Which of 12 films that contain chlorine has an ionisation energy of 5.556 eV, within 0.100 eV? The ionisation energy is calculated one candidate at a time with HSE06@PBE in GPAW. The geometries used here come from a prior r2SCAN relaxation. The table below lists the band gap of each candidate from earlier calculations.

```
candidate        crystal structure    film  band gap (eV)
InCl(100)                     Cmcm   8.6 Å            2.4
KCl(110)                 rock salt  11.0 Å            5.6
SrCl2(110)                fluorite  17.1 Å            5.9
ZrBN2Cl(100)                 I-4m2   7.8 Å            3.9
Rb2ICl(110)                 P4/mmm  11.7 Å            4.4
NaCl(001)                rock salt   5.6 Å            6.4
CaCl2(010)                    Pnnm  12.8 Å            6.7
Rb2TeCl6(111)                Fm-3m  18.3 Å            3.4
BaCSNCl(010)                P2_1/m   4.6 Å            5.4
Cs3BrCl2(10-10)              P-3m1   8.6 Å            4.6
CsTlICl(110)                  P4mm  13.7 Å            3.7
Ba2PCl(11-20)                 R-3m   4.6 Å            1.9
```

The choice is guided by earlier results for films that contain chlorine. In these, the ionisation energy is mostly higher where the band gap is larger.

First candidate: Cs3BrCl2(10-10). Result: 6.113 eV. To bring the value down, a crystal with a smaller band gap is chosen. This is ZrBN2Cl(100) (3.9 eV), which gives 7.209 eV. The result for ZrBN2Cl(100) moved away from the target, against the rule of thumb. The band gap is not all that counts. The search continues. To bring the value down, a crystal with a smaller band gap is chosen. This is InCl(100) (2.4 eV), which gives 5.555 eV. This crystal matches the target. No further candidates are needed.